### Search over biaxial strain in the (001) plane for a chosen minimum direct gap of GeO2 (rutile)

Goal: a minimum direct gap of 3.77 eV for GeO2 (rutile), within 0.01 eV, by adjusting the biaxial strain in the (001) plane. All runs use G0W0@PBE in VASP. The crystal structures used here had been relaxed beforehand with PBEsol. In this workflow I am limited to the settings -1, -0.5, 0, +0.5 and +1 %.

The run at 0 % comes first and gives 3.63 eV. Since the result is too low and one point does not show the direction, I add a run at +0.5 %. It yields 3.56 eV. A linear estimate from the last two runs puts the target near -1.00 %, so I run at -1 %, the closest setting available. It gives 3.77 eV. The run at -1 % meets the target of 3.77 eV with 3.77 eV, after three runs in total.